Screening crystals of space group Imm2 by transverse speed of sound

Among 13 crystals of space group Imm2, we seek one with a transverse speed of sound of 2.37 km/s, allowing a deviation of 0.10 km/s. Each candidate is calculated separately with PET-MAD-S 1.6, using UPET. For each candidate, the volume per atom is already available from earlier calculations and is collected in the table that follows.

```
candidate    volume per atom (Å³)
HfMoP2                       16.0
HfTaNbC3                     11.5
Cd2HgSeS2                    26.7
B3SbP2                       13.5
ZrHfNbN3                     11.6
Hf2SeS                       18.1
Zn2BeSeS2                    18.7
ZnAg3                        16.6
ZnHg2Te2Se                   31.0
Al5As4P                      22.4
Al2CuAg                      15.0
Al2GaSb2As                   27.1
Zr3HfNbC3N2                  12.3
```

Among crystals of space group Imm2, earlier results indicate that a larger volume per atom mostly goes with a lower transverse speed of sound, so the search was steered by the volume per atom of each candidate.

The search starts with B3SbP2, whose transverse speed of sound comes out at 5.34 km/s.

To bring the value down, the search turns to ZnHg2Te2Se, which has a larger volume per atom of 31.0 Å³. Its result is 1.53 km/s.

Drawing a straight line through the two most recent results places the target near a volume per atom of 27.1 Å³. The nearest remaining candidate is Al2GaSb2As (27.1 Å³), which yields 2.64 km/s.

The search ended after three runs without a match. Taken together, the results so far and the rule that guided the search point to a crystal with a volume per atom between 27.1 Å³ and 31.0 Å³, but none of the untried candidates falls in that range. The closest result was that of Al2GaSb2As, at 2.64 km/s.